For Yb2Ti2O7 (Fd-3m), the goal is a density of 6.93 g/cm³ within 0.02 g/cm³, and the biaxial strain in the (001) plane that gives it is sought through PET-OMat-S+D3(BJ) calculations in UPET 0.3.1. Runs are possible at 0, +1.5, +3 and +4.5 % only, so the answer has to be one of these settings.

A first run is made at 0 % and gives 7.36 g/cm³. So far the result is too high, and because stretching a crystal usually lowers its density, the search moves to +1.5 %. There the calculation gives 7.21 g/cm³.

A straight line through the last two runs reaches the target at about +4.3 %. The nearest available setting is +4.5 %, which gives 6.93 g/cm³. That run, at +4.5 %, reaches 6.93 g/cm³ and so meets the target. In total, three runs were needed.